At which pressure does the density of Cu2PbAsP (P4mm) reach 7.647 g/cm³, within 0.040 g/cm³? Calculations with PBE in VASP 6.6.1 answer this. Only the settings 0, 2, 4, 6 and 8 GPa are available for runs.

A first run is made at 6 GPa. It gives 7.468 g/cm³. It is known that pressure raises the density. As the value obtained so far is too low, the search moves to 8 GPa, and the result there is 7.643 g/cm³. This meets the target of 7.647 g/cm³ within the tolerance, and no further runs are needed.